The question is at which pressure the Debye temperature of BN (zinc blende) reaches 1930.2 K, within 1.0 K. I answered it with PBEsol calculations in Quantum ESPRESSO. The settings available to me are 0, 2, 4, 6 and 8 GPa, and nothing in between.

At 0 GPa, the first result is 1901.3 K. Since the first run already used a setting at the end of the range, there was nowhere to go but back. Its value had been too low. I moved to 4 GPa. That run gives 1916.3 K. From the last two runs, a linear estimate gives about 7.7 GPa. The closest available choice is 8 GPa. The result there is 1930.5 K. That is within the tolerance, so the search stops here.